Which of 11 crystals that contain arsenic has a Young's modulus of 79.1 GPa, within 2.0 GPa? We calculate the Young's modulus one candidate at a time with SevenNet-l3i5 in SevenNet.

Below is the formation energy of each candidate, as found in earlier calculations.

| candidate | formation energy (eV/atom) |
|---|---|
| Ga3In4As7 (R3m) | -0.2609 |
| Al4AsP3 (R3m) | -0.6075 |
| PbSbAsO6 (P312) | -1.3415 |
| Al4GaAs5 (R3m) | -0.4750 |
| Al4As3P (Amm2) | -0.5386 |
| AlGaIn4As6 (Cm) | -0.2977 |
| TaNb3As2P2 (Pmm2) | -0.7976 |
| In4AsP2N (R3m) | -0.0335 |
| Bi4AsBrO4 (C2/m) | -0.9020 |
| Al2In2As3P (Amm2) | -0.3804 |
| SbAsO5 (C2/c) | -1.2207 |

For crystals that contain arsenic, earlier calculations suggest that the formation energy and the Young's modulus tend to move in opposite directions: a higher formation energy mostly means a lower Young's modulus. That guides which candidate to try.

1. Our first calculation is for Al4AsP3 and gives 100.6 GPa.
2. The value lies above the target, and Al2In2As3P, whose formation energy of -0.3804 eV/atom is higher, is tried next. The result is 74.4 GPa.
3. Drawing a straight line through the last two points, the target should sit at a formation energy near -0.4211 eV/atom. The closest remaining candidate is Al4GaAs5 at -0.4750 eV/atom, which gives 79.1 GPa.

With that, the crystal we were after is found, after three runs.